Target: electron affinity = 4.34 eV ± 0.04 eV. Candidates: 10 sheets that contain bismuth. Method: PBE0@PBE in GPAW, one candidate per run. All calculations use structures previously relaxed with PBE+D3(BJ).

Values of band gap for the candidates, from earlier calculations:

| candidate | form | band gap (eV) |
|---|---|---|
| BiI3 | 2 layers | 3.84 |
| LiBiCl4 | single layer | 4.57 |
| Bi5SbTe9 | 2 layers | 1.32 |
| Bi4Te2Se3S | 2 layers | 1.20 |
| BiSbI6 | 2 layers | 3.38 |
| Bi2Te3 | 3 layers | 1.19 |
| Bi2TeSe2 | parallel, Se over Te | 1.70 |
| Bi2Te2Se | 3 layers | 1.01 |
| LiBiBr2Cl2 | 2 layers | 4.38 |
| Bi2Te2S | 2 layers | 1.34 |

Rule from earlier results, limited to sheets that contain bismuth: a larger band gap mostly goes with a smaller electron affinity. This rule guides the choice.

The first candidate is LiBiBr2Cl2, with an electron affinity of 3.38 eV.

Too low. Next: Bi2Te2Se, with a smaller band gap (1.01 eV). Result: 4.37 eV.

The tolerance is met, and this crystal is the one looked for. The search took two runs.